I looked for a crystal with a density of states near the Fermi level of 0.26 states/eV per atom, within 0.01 states/eV per atom, among 9 crystals of space group P-3m1, working through them one at a time with r2SCAN in Quantum ESPRESSO. Before these calculations, the structures were relaxed with PBE. The mean atomic mass was known beforehand for all candidates, and I have listed it in the table below.

| candidate | mean atomic mass (u) |
|---|---|
| CoNi2Si6 | 38 |
| Ni2PtSi6 | 53 |
| FeNi5 | 58 |
| ScTaS2 | 73 |
| MgHg2N2 | 91 |
| WMoN2 | 77 |
| ZrWN2 | 76 |
| Ni2IrSi6 | 53 |
| Ni2RuSi6 | 43 |

The choice was guided by earlier results for crystals of space group P-3m1, where those with a higher mean atomic mass mostly also have a higher density of states near the Fermi level. To begin with I took FeNi5, which gave 1.16 states/eV per atom. Being too high, the result pointed to a crystal with a lower mean atomic mass. That was CoNi2Si6, at 38 u, with a result of 0.19 states/eV per atom. The last two results, joined by a straight line, point to a mean atomic mass of about 39 u. Among the remaining crystals Ni2RuSi6 is closest, with 43 u, and it gave 0.25 states/eV per atom. This is therefore the crystal the search was meant to find, reached after three runs.